# Which of the crystals that contain arsenic has the wanted effective electron mass

The task here is to find, among 10 crystals that contain arsenic, a crystal whose effective electron mass is 0.340 mₑ within 0.010 mₑ. Each candidate is calculated in turn with rSCAN in GPAW 26.7.0. These calculations start from structures relaxed with PBE, not with the method used for the properties themselves. For each candidate, the minimum direct gap is already known from earlier calculations, and we list it below.

```
candidate,structure,minimum direct gap (eV)
GaCuAsBr,I2_12_12_1,0.50
Na5Sr2As3,I4/mmm,0.80
Al4AsP3,P-43m,1.63
LiGaAsCl,I2_12_12_1,1.43
Al3SbAs2,Imm2,1.44
Al2Ga2AsP3,Fmm2,1.94
GaCuAsCl,I2_12_12_1,0.62
Al2SbAs,P-4m2,1.03
GaAgAsCl,I2_12_12_1,1.02
GaAuAsCl,I2_12_12_1,0.93
```

The search is guided by a trend seen in earlier results for crystals that contain arsenic, namely that those with a larger minimum direct gap mostly also have a larger effective electron mass.

The first candidate is Na5Sr2As3. Its effective electron mass is 0.140 mₑ. To raise the value, the next candidate is Al3SbAs2, with a larger minimum direct gap, namely 1.44 eV. Its result is 0.338 mₑ. Since the result falls within the tolerance, the search ends with this crystal.